### Which share of Se replaced by Te gives the target band gap in ZrSeS (single layer)

The question is what share of Se replaced by Te brings the band gap of ZrSeS (single layer) to 0.3 eV, give or take 0.1 eV. It is settled by r2SCAN calculations in the unnamed code. Calculations are limited to 0, 25, 50 and 75 %.

Starting at 0 %, the value comes out at 1.0 eV.

The first run used the setting at one end of the range, and its value was too high. Only settings on one side remain, so 50 % is next. It gives 0.3 eV. The result is within the tolerance. The search is complete after two runs.